The question: at which biaxial strain in the (001) plane does the band gap of CsCl (CsCl type) reach 4.62 eV, within 0.01 eV? Calculations with PBEsol+SOC in Elk answer it. These calculations use structures that were relaxed with PBE. Only the settings 0, +0.5, +1 and +1.5 % are open to us.

The search starts at +1 %, which gives 4.67 eV.
This value is too high. One run does not show which way to go. So a second run is made at +1.5 %, and it gives 4.62 eV.
The result is close enough to 4.62 eV. The search is complete after two runs.